The question for Mo (fcc) is at which volume per atom its pressure reaches 19.2 GPa, within 3.0 GPa. We answer it with PBEsol calculations in VASP. The setup allows runs at 13.672, 14.294, 14.557, 15.322, 15.534, 15.559, 16.159, 16.363, 16.78 and 18.221 Å³ only, and nothing in between.

The search begins at 15.559 Å³, with a result of 0.1 GPa. Our current value was too low. Physics helps here: a smaller volume means a higher pressure. That fixes the side of the next setting, 14.294 Å³, and the run there gave 26.5 GPa. A straight line through the last two runs reaches the target at about 14.644 Å³. The nearest setting available is 14.557 Å³, and it gives 19.7 GPa. This lies close enough to the target value of 19.2 GPa, so no further runs are needed.